## A search over crystals of four elements for a given density

Using r2SCAN in the unnamed code, the density of 10 crystals of four elements is calculated one at a time until one comes to 6.1 g/cm³, within 0.2 g/cm³.

For every candidate the mean atomic mass is already available, as shown in the following table.

| candidate | structure | mean atomic mass (u) |
|---|---|---|
| TaNbRuW | F-43m | 140 |
| Al3CoRhRu | Amm2 | 57 |
| Ba2TiRuO6 | P4/mmm | 52 |
| HfTiVN3 | I4mm | 53 |
| HfNbCN | P4/mmm | 74 |
| AlGa2Cu3S6 | C2/m | 46 |
| Ti2Ta5SiC6 | R3m | 79 |
| Nb2WCN2 | P-6m2 | 68 |
| KTi2BiO6 | Fm-3m | 44 |
| AlRhRuW | P4mm | 104 |

What helps here is that, for crystals of four elements, earlier results show a higher mean atomic mass mostly going with a higher density. I picked candidates on that basis.

The first candidate was Nb2WCN2, with a density of 10.5 g/cm³. That is too high, so the next candidate has a lower mean atomic mass: KTi2BiO6, with 44 u. It gave 6.2 g/cm³. That matches the target of 6.1 g/cm³ within the tolerance, so this is the crystal I was looking for. It took two runs to find it.